SiGePb2C4 (P3m1): finding the pressure that gives the wanted minimum direct gap

The task: find the pressure at which SiGePb2C4 (P3m1) has a minimum direct gap of 0.451 eV, within 0.020 eV. We use revPBE in GPAW for each run. Only a fixed set of settings can be run: 0, 5, 10 and 15 GPa.

Our first setting is 0 GPa. It gives 0.265 eV.

Since the first setting was at the end of the list and gave a value that is too low, the remaining settings all lie on one side. We take 5 GPa. The result is 0.446 eV. Good, that is within the tolerance. No more runs are needed.